The target is a density of 8.897 g/cm³ for HfNi2Si2 (I4/mmm), to within 0.010 g/cm³. Runs with PET-OMAD-S in UPET at different values of the biaxial strain in the (001) plane are used to locate it. Only the settings -1, 0, +1 and +2 % were available for the runs.

The first run, at 0 %, gives 8.819 g/cm³.

With the value too low, the choice of the next setting follows from the fact that stretching a crystal usually lowers its density. Accordingly, −1 % is tried next, and it yields 8.892 g/cm³. Since this matches the target of 8.897 g/cm³ within the tolerance, no further runs are needed.